The in-plane stress of SnSiO4 (Cmmm) as a function of biaxial strain in the (010) plane

We search for the biaxial strain in the (010) plane that brings the in-plane stress of SnSiO4 (Cmmm) to 5.2 GPa within 1.0 GPa, using MACE-MPA-0 in MACE 0.3.16. Runs are available at -1.5, -0.75, +0.75 and +1.5 % and at no other setting.

Our first run uses +1.5 % and returns 9.5 GPa. It is known that more stretching needs more tensile stress. As the present result is too high, the search continues with +0.75 % and finds 5.0 GPa. The result lies within the tolerance, which ends the search after two runs. An interpolation between the runs places exactly 5.2 GPa at about +0.783 %.